The search runs over 12 crystals that contain selenium. The target band gap is 1.39 eV, within 0.09 eV. One candidate at a time gets an r2SCAN calculation in VASP 6.6.1. The table below lists the formation energy for each candidate. These values come from earlier calculations.

```
candidate,formation energy (eV/atom)
Cd4SeS3 (Cm),-0.7817
Cd2SeS (I-42d),-0.7713
Al3GaTe2Se2S2 (P1),-0.8814
Zn4SeS3 (P3m1),-0.9367
Pb5Te2SeS2 (I4mm),-0.5573
Pb5Se4S (Immm),-0.6768
HgSe (P6_3/mmc),-0.1328
Cd3PtTeSe3 (P4/mmm),-0.3772
IrSbSe (P2_13),-0.5593
CsNaSe (half-Heusler),-1.0784
In4Cu4SeS7 (Imm2),-0.6328
Cd4HgTeSe4 (Cm),-0.6038
```

We can lean on earlier results for crystals that contain selenium. In those, the band gap is mostly smaller where the formation energy is higher. So we pick candidates with that in mind.

Take In4Cu4SeS7 first. It gives 0.29 eV.

Below target. We go to Zn4SeS3, with its lower formation energy of −0.9367 eV/atom, and get 2.21 eV.

Use the last two results for a linear estimate. It gives a formation energy near −0.8069 eV/atom. The best match left is Cd4SeS3, at −0.7817 eV/atom, which gives 1.39 eV.

This is close enough to 1.39 eV. So this crystal is the one we wanted.